From a set of 10 crystals of space group P3m1, a crystal with a band gap of 1.3 eV is sought, with a tolerance of 0.1 eV. The band gap is computed for one candidate at a time using PBEsol in VASP 6.6.1.

Earlier calculations provide the formation energy for every candidate, as summarised in the following table.

| candidate | formation energy (eV/atom) |
|---|---|
| SiGe15 | 0.0107 |
| Al4CoCu3 | -0.0054 |
| SrHfS3 | -1.6418 |
| Al5In3P8 | -0.4056 |
| MgS | -1.4142 |
| Ge4SnPb | 0.1475 |
| ZrSi3O8 | -2.9134 |
| IrTeO | -0.0155 |
| Hg3SeS2 | -0.1759 |
| Mg6Cd2Se3S5 | -1.1522 |

Among crystals of space group P3m1, a higher formation energy has mostly been found together with a smaller band gap in earlier results, and the search is directed accordingly. The first calculation is carried out for IrTeO and yields a band gap of 0.0 eV. As the result is too low, a candidate with a lower formation energy is taken next. For Mg6Cd2Se3S5 (-1.1522 eV/atom), the calculation gives 1.3 eV. With this result the search is complete after two runs. The crystal matches 1.3 eV within the tolerance.